Calculations with PBEsol in the unnamed code are carried out on 11 crystals of space group P-43m, one at a time, to find one with a density of 1.80 g/cm³, within 0.20 g/cm³.

The following table lists the candidates and their known mean atomic mass.

| candidate | mean atomic mass (u) |
|---|---|
| Ti4NiPt3Ge4 | 94 |
| Mg3HgTe4 | 98 |
| HgPb3S4 | 119 |
| Sc3AlN4 | 27 |
| ZnCd3Se4 | 90 |
| Li3CrS4 | 25 |
| Ge3Sn5 | 101 |
| Si3Ge4Sn | 62 |
| MgCd3Se4 | 85 |
| Ga3In5Ir4 | 129 |
| Li8Ag4BiSb3 | 66 |

For crystals of space group P-43m, previous results indicate that the density is mostly higher where the mean atomic mass is higher. The next candidate is chosen on this basis.

The first candidate is HgPb3S4, whose density comes out as 6.10 g/cm³.

As the result is too high, a candidate with a lower mean atomic mass is taken next. For Si3Ge4Sn (62 u), the calculation gives 4.47 g/cm³.

Since the result exceeds the target, the next candidate should have a lower mean atomic mass. Sc3AlN4, at 27 u, is selected and yields 3.42 g/cm³.

Being above the target, this result points to a crystal with a lower mean atomic mass. Li3CrS4, whose mean atomic mass is 25 u, gives 1.67 g/cm³.

With this result the search is complete after four runs. The crystal matches 1.80 g/cm³ within the tolerance.